We are given 10 crystals that contain chlorine and wish to find one whose density lies within 0.20 g/cm³ of 8.61 g/cm³. The density is computed for a single candidate at a time, with LDA in SIESTA.

For every candidate the mean atomic mass is known beforehand, as listed here.

| candidate | structure | mean atomic mass (u) |
|---|---|---|
| Li2BrCl | Pmc2_1 | 32 |
| Na2CuBr2Cl | P3m1 | 51 |
| NbSbP2Cl2 | P-6m2 | 58 |
| Zn3Cu2Cl2O4 | I4/mmm | 42 |
| CuBiNCl | R3m | 80 |
| Cs2CuCl4 | I4/mmm | 67 |
| Cu2ICl | P-4m2 | 72 |
| TaAsCl | P-6m2 | 97 |
| BaClF | half-Heusler | 64 |
| Sr3Ga2Cl2O5 | I4/mmm | 46 |

For crystals that contain chlorine, earlier results indicate that the density is mostly higher where the mean atomic mass is higher. We let this steer the search.

We begin with Zn3Cu2Cl2O4, and its density is found to be 6.04 g/cm³.

Too low, so a higher mean atomic mass is wanted. We take Cs2CuCl4 (67 u), which yields 4.10 g/cm³.

Against expectation, Cs2CuCl4 moves us away from the target, so the mean atomic mass alone cannot guide the choice. We go on. Since the value is too low, we choose TaAsCl, with a higher mean atomic mass of 97 u, and obtain 8.62 g/cm³.

This crystal is therefore the one we wanted, found after three runs.